**Search over biaxial strain in the (001) plane for a chosen density in Ga2PN (P4/mmm)**

Search over the biaxial strain in the (001) plane for Ga2PN (P4/mmm), target density 5.899 g/cm³, tolerance 0.020 g/cm³. Method PBEsol, program unnamed. Settings that can be run are limited to -2.4, -1.2, 0, +1.2 and +2.4 %.

First run at 0 %: 5.782 g/cm³. The value is too low. Stretching a crystal usually lowers its density, so the search moves to -2.4 %, which gives 5.987 g/cm³. Straight-line estimate: -1.4 %. Next run at the nearest available setting, -1.2 %. Result 5.886 g/cm³. That meets the target 5.899 g/cm³ within tolerance. Search stopped after three runs.